## Setting the electron affinity of CdTe (wurtzite) by varying the thickness of a film with (11-20) faces

The aim here is to find the thickness of a film with (11-20) faces at which the electron affinity of CdTe (wurtzite) comes to 3.99 eV, within 0.02 eV. Each step is an optB88-vdW calculation run in CP2K. Since calculations could be done at 6.9, 9.2, 11.5 and 13.8 Å only, the question must be answered among these values.

At 11.5 Å, the starting point, the result is 4.11 eV. The result lies above the target, and the direction is not yet known, so we add a run at 9.2 Å. It gives 4.00 eV. Since this is within the tolerance of the target value, the search is complete after two runs.